For In2O3 (R-3c), the strain along [1-100] under uniaxial stress is varied until the density is 7.382 g/cm³ within 0.007 g/cm³. All runs use PET-MAD-S 1.6+D3(BJ) in UPET. The available settings are limited to -4.5, -3, -1.5 and 0 %.

A first run at 0 % yields 7.297 g/cm³. The current value is too low. It is known that stretching a crystal usually lowers its density. The next setting is therefore −3 %, giving 7.362 g/cm³. By a straight line through the last two runs, the target lies near −3.9 %. At −4.5 %, the nearest available setting, the result is 7.396 g/cm³. No available setting gives 7.382 g/cm³ within the tolerance. It falls between the results for −4.5 % and −3 %, and the closer of these is −4.5 %, with 7.396 g/cm³. Linear interpolation suggests about −3.9 %.